### Searching among crystals that contain antimony for a target minimum direct gap

The task is to find, among 11 crystals that contain antimony, one whose minimum direct gap is 3.1 eV to within 0.1 eV. Each candidate is calculated in turn with r2SCAN in GPAW.

Here are the candidates together with their known mean atomic mass.

| candidate | mean atomic mass (u) |
|---|---|
| Al2In4Sb3As3 (Cm) | 91.94 |
| Al3SbP2 (P3m1) | 44.11 |
| AlIn3Sb4 (Cm) | 107.31 |
| AlGaIn2Sb4 (P-4m2) | 101.67 |
| Al4InSb4P (I-4) | 74.08 |
| Na2BiSbO6 (R3) | 47.27 |
| Na3SbO4 (I-43m) | 31.84 |
| GaAlSb2 (R3m) | 85.06 |
| MnPbSbF (P4/nmm) | 100.72 |
| Al4In2Sb3As3 (Cm) | 77.30 |
| CuAgSb2Se4 (Pmn2_1) | 91.35 |

We can use what is known about crystals that contain antimony. In earlier results, those with a higher mean atomic mass mostly had a smaller minimum direct gap, and we choose the next candidate accordingly.

Our first calculation is for Na2BiSbO6, with a result of 2.4 eV. The result is below the target, so the next candidate should have a lower mean atomic mass. We take Na3SbO4, whose mean atomic mass is 31.84 u, and get 3.1 eV. So this crystal fits the target within the tolerance, and we stop here.